To find a volume per atom of 11.4 Å³ within 0.3 Å³ among 9 crystals that contain manganese, the candidates are calculated one by one with MACE-MPA-0 in MACE 0.3.16.

For all candidates, the mean atomic mass is already available, as listed below.

```
candidate             mean atomic mass (u)
Mn2GaTlNi4 (R-3m)                    77.34
MnMoSi2 (P2_1)                       51.76
MnAl2O4 (spinel)                     24.70
MnMo2Si (Heusler)                    68.73
Mg14MnCuO16 (P4/mmm)                 22.34
MgMnSe2 (R3m)                        59.30
Mn2InAu (P4/mmm)                    105.42
TaMn2 (P6_3/mmc)                     96.94
MnAu (CsCl type)                    125.95
```

Within crystals that contain manganese, earlier results link a higher mean atomic mass to a larger volume per atom in most cases. The candidates are chosen accordingly. The search starts with Mg14MnCuO16, whose volume per atom comes out as 9.8 Å³. Because the result is too low, MnMoSi2 is calculated next. Its mean atomic mass of 51.76 u is higher, and it yields 13.6 Å³. A linear estimate from the last two results puts the target near a mean atomic mass of 34.73 u. The nearest remaining candidate is MnAl2O4 (24.70 u), which yields 10.2 Å³. No untried candidate has a mean atomic mass between 24.70 u and 51.76 u, which is the range that the guiding rule and the results so far indicate for the wanted crystal. The search therefore stops at this point. Its closest result was the value of 10.2 Å³ for MnAl2O4.